Finding the biaxial strain in the (0001) plane that gives Cd5Sn (R32) a wanted mean nearest-neighbour distance

Using PBEsol in GPAW 26.7.0, the mean nearest-neighbour distance of Cd5Sn (R32) is calculated at several values of the biaxial strain in the (0001) plane until it comes to 3.01 Å, within 0.01 Å. The calculations are limited to -1, 0, +1 and +2 %, and no other settings are possible.

Run 1 is at 0 %. It gives 3.04 Å. Current value: too high. Because stretching a crystal usually moves its atoms apart, the search moves toward -1 %. Result: 3.01 Å. Since this lies within the tolerance, the setting is accepted and the search ends.